Among 14 crystals of space group Cm, a crystal is sought whose minimum direct gap lies within 0.10 eV of 2.12 eV. The minimum direct gap is obtained candidate by candidate from r2SCAN calculations in VASP.

The mean nearest-neighbour distance of each candidate is known from earlier calculations and is listed below.

<table>
<tr><th>candidate</th><th>mean nearest-neighbour distance (Å)</th></tr>
<tr><td>Zn3CdO4</td><td>1.9983</td></tr>
<tr><td>YSc2AlN4</td><td>2.1411</td></tr>
<tr><td>LuScC3N6</td><td>1.4076</td></tr>
<tr><td>MgSiGeSnN4</td><td>1.8455</td></tr>
<tr><td>Al3GaIn2As3P3</td><td>2.4168</td></tr>
<tr><td>Zr2HfTiO8</td><td>2.0079</td></tr>
<tr><td>Ge2TeS</td><td>2.5845</td></tr>
<tr><td>AlGaIn2AsP3</td><td>2.4382</td></tr>
<tr><td>Al8AsP7</td><td>2.3727</td></tr>
<tr><td>Cu2HgSiTe3Se</td><td>2.4937</td></tr>
<tr><td>GaIn5As3P3</td><td>2.5196</td></tr>
<tr><td>La3LuO6</td><td>2.3106</td></tr>
<tr><td>KPTeH2O3</td><td>1.5545</td></tr>
<tr><td>Al3InSe6</td><td>2.4363</td></tr>
</table>

Among crystals of space group Cm, earlier results indicate that a larger mean nearest-neighbour distance mostly goes with a smaller minimum direct gap. The selection of candidates is guided accordingly. The search started from Al3InSe6, for which the calculated minimum direct gap is 1.15 eV. As the value is too low, the search moved to a smaller mean nearest-neighbour distance, taking YSc2AlN4 (2.1411 Å). The outcome was 1.73 eV. The last two results, taken on a straight line, point to a mean nearest-neighbour distance of approximately 1.9426 Å. This is best matched among the remaining crystals by Zn3CdO4, with 1.9983 Å. The result was 0.75 eV. The result for Zn3CdO4 moved away from the target, contrary to the rule of thumb, which indicates that mean nearest-neighbour distance is not the only factor. The search continues. Since the value falls short of the target, the next candidate was chosen with a smaller mean nearest-neighbour distance. This is KPTeH2O3, at 1.5545 Å, and the result was 3.60 eV. From a linear estimate through the last two points, a mean nearest-neighbour distance of about 1.7850 Å is expected to meet the target. MgSiGeSnN4, with 1.8455 Å, lies closest, and it gave 2.07 eV. This crystal meets the requirement, and the search is accordingly closed.